The question is which biaxial strain in the (110) plane brings the density of Zr2CuSe4 (spinel) to 5.659 g/cm³ within 0.004 g/cm³. It is answered by runs with GFN1-xTB in tblite. The available settings are limited to -0.5, 0, +0.5 and +1 %.

The first run is at 0 % and gives 5.714 g/cm³.

So far the value is too high. It is known that stretching a crystal usually lowers its density. This points to +0.5 % as the next setting. The result is 5.687 g/cm³.

By a straight line through the last two results, the target lies at about +1.02 %. The nearest setting available is +1 %. There the result is 5.661 g/cm³.

The result is close enough to the target. No further runs are needed.